## Matching a target maximum zone-centre phonon frequency without LO shift within crystals of space group R-3m

To find a crystal among 12 crystals of space group R-3m with a maximum zone-centre phonon frequency without LO shift of 84.8 cm⁻¹ to within 20.0 cm⁻¹, sequential rev-vdW-DF2 calculations were carried out in CP2K 2026.2. Prior calculations supplied the bulk modulus for the candidates, which is tabulated as follows.

| candidate | bulk modulus (GPa) |
|---|---|
| Hf3TiTe8 | 28.98 |
| Ge2SeS | 59.94 |
| ScGaN2 | 204.32 |
| Bi2TeS2 | 38.37 |
| YAlN2 | 185.91 |
| CaHfAs2 | 74.93 |
| Ga2Te2Se | 40.71 |
| Zr2Si | 99.16 |
| Ti2Si | 103.22 |
| Sc2Te2Se | 32.13 |
| ScInN2 | 184.89 |
| CsSr4 | 8.63 |

The selection relied on a trend observed earlier for crystals of space group R-3m: where the bulk modulus was higher, the maximum zone-centre phonon frequency without LO shift was mostly higher as well.

The first candidate was Sc2Te2Se, with a calculated maximum zone-centre phonon frequency without LO shift of 255.9 cm⁻¹.

The value lay above the target, and the search moved to a lower bulk modulus. The candidate CsSr4, with a bulk modulus of 8.63 GPa, gave 91.7 cm⁻¹.

The result met the target of 84.8 cm⁻¹ within the tolerance, and this crystal was taken as the one sought.